The question for TaW2N3 (Amm2) is at which share of N replaced by C its density reaches 15.23 g/cm³, within 0.04 g/cm³. We answer it with PBEsol calculations in GPAW. The calculations can be done at 0, 16.7, 50, 83.3 and 100 % and at no other settings.

The search begins at 50 %, with a result of 15.67 g/cm³.

That is too high, and one run does not tell us which way to go, so we made a second run at 83.3 %. It gives 15.38 g/cm³.

The direction was right, but the step was too short. At 100 %, further along, the result is 15.24 g/cm³.

That result falls inside the tolerance, and the search ends after three runs.